### Tuning the ionisation energy of AlTlAsP (P3m1) by thickness of a film with (11-20) faces

Problem: find the thickness of a film with (11-20) faces for which the ionisation energy of AlTlAsP (P3m1) equals 5.19 eV within a tolerance of 0.02 eV. Calculations use PBEsol in VASP 6.6.1. Consider only 4.1, 6.2, 8.2 and 10.3 Å, since runs at any other setting are not possible here.

A first calculation at 10.3 Å gives 4.97 eV.

The first value is too low, and it was obtained at an end of the range. Only one direction is left. Setting 8.2 Å gives 5.18 eV. The tolerance is satisfied, and the search is complete.